Target: a mean nearest-neighbour distance of 2.3277 Å for Cu2ZnSnS4 (I-4), within 0.0008 Å. Setting varied: biaxial strain in the (001) plane. Method: PBE+D3(BJ) in SIESTA 5.4.2. Keep in mind that the calculations are available at -1, 0, +1 and +2 % and at no other settings.

The first run, at 0 %, gives 2.3170 Å.

At this point the result is too low. It is known that stretching a crystal usually moves its atoms apart. Following that, the next run uses +1 %, and the value there is 2.3224 Å.

Fitting a straight line to the last two runs gives about +2.0 %. The nearest available setting, +2 %, yields 2.3280 Å.

This is acceptably close to the target of 2.3277 Å, so the search is complete.

The following table gives each run in turn, in the same order as they were made.

| strain (%) | mean nearest-neighbour distance (Å) |
|---|---|
| 0 | 2.3170 |
| 1 | 2.3224 |
| 2 | 2.3280 |